The target was an electronic permittivity of 4.80, within 0.10, and the candidates were 12 crystals that contain sulfur. I calculated them one at a time with r2SCAN+D3(BJ) in the unnamed plane-wave code. The geometries came from an earlier relaxation with r2SCAN.

Values of band gap for all candidates were available from earlier calculations, as follows:

```
candidate   structure  band gap (eV)
Zn2CdSe2S        P3m1           1.68
Cu2SiS3        Cmc2_1           1.54
Mg2Cd2TeS3         Cm           1.46
LaNbS4         I4_1/a           1.58
KNa2SbS4        I-42m           2.50
Mg2Cd2Te3S         Cm           1.66
Th4Se3SO4        I4mm           1.31
Th4SeS3O4        I4mm           1.46
La2C2SO            Cm           2.47
Lu2SO2           Ima2           2.72
K3SbS4          I-43m           2.66
Y2CdS4         spinel           1.58
```

In earlier results for crystals that contain sulfur, the electronic permittivity was mostly lower when the band gap was larger, which I used to pick the next candidate.

1. First I calculated Mg2Cd2Te3S. Its electronic permittivity was 5.83.
2. Since the value was too high, I went for Zn2CdSe2S, with a larger band gap of 1.68 eV. It came out at 6.13.
3. The step to Zn2CdSe2S led away from the target, against expectation, so the band gap did not tell the whole story. The search continued. Since the value was too high, I went for La2C2SO, with a larger band gap of 2.47 eV. It came out at 4.82.

That matched the target of 4.80 within the tolerance, which made this crystal the answer.